The net spin moment per atom should be 1.03 μB, within 0.04 μB. Candidates: 9 crystals that contain iron, calculated in turn with PBE in FLEUR MaX-R8.1. The candidates and their densities of states near the Fermi level, as found in earlier calculations, are as follows.

| candidate | structure | DOS within 0.2 eV of the Fermi level (states/eV per atom) |
|---|---|---|
| FePd3 | I4/mmm | 0.71 |
| FeNi2Ir | P-3m1 | 1.29 |
| ZnCdFeNi | Pmm2 | 0.62 |
| FeNi3 | C2/m | 1.21 |
| FeCo7 | Cmm2 | 0.87 |
| FeCoPt2 | I-4m2 | 0.89 |
| LaFe3Sn2 | P6/mmm | 0.98 |
| MnFePt2 | I-4m2 | 0.68 |
| FeNiB2 | Amm2 | 0.39 |

Earlier results for crystals that contain iron show that those with a higher density of states near the Fermi level mostly have a larger net spin moment per atom. This guides the choice of the next candidate.

First candidate: FeCoPt2, net spin moment per atom 1.36 μB. Too high, so a crystal with a lower density of states near the Fermi level is next: FePd3 (density of states near the Fermi level 0.71 states/eV per atom). It gives 1.01 μB. This crystal matches the target within the tolerance, which ends the search after two runs.